**Finding the biaxial strain in the (010) plane that gives ScAl2GaN4 (Pm) a chosen mean nearest-neighbour distance**

We want to know at which biaxial strain in the (010) plane the mean nearest-neighbour distance of ScAl2GaN4 (Pm) comes to 1.930 Å, allowing a deviation of 0.002 Å. Calculations with PET-MAD-S 1.6 in UPET 0.3.1 give the answer. Keep in mind that the settings are fixed in advance. Only 0, +1.5, +3 and +4.5 % can be used.

The first run, at 0 %, gives 1.916 Å.

At this point the value is too low. It is known that stretching a crystal usually moves its atoms apart, so the search moves to +3 %. The result there is 1.942 Å.

If we draw a straight line through the last two results, it meets the target at roughly +1.6 %. We use the closest setting, +1.5 %, and obtain 1.929 Å.

That is close enough to 1.930 Å, and no further runs are needed.